Density of Lu (hcp) as a function of strain along [0001] under uniaxial stress

The aim is to establish the strain along [0001] under uniaxial stress for which the density of Lu (hcp) lies within 0.010 g/cm³ of 10.723 g/cm³. To this end, runs at several settings were made with PBEsol in the unnamed plane-wave code. Only the settings -2, -1, 0, +1 and +2 % are accessible to calculation.

The search begins at 0 %, where the value obtained is 10.582 g/cm³. The value obtained so far is too low. Since stretching a crystal usually lowers its density, the next run is made at -1 %, which gives 10.652 g/cm³. Drawing a straight line through the two most recent results, one expects the target at roughly -2.0 %. At -2 %, the nearest setting to this, the value is 10.722 g/cm³. This result agrees with the target of 10.723 g/cm³ within the tolerance, and the search ends after three runs.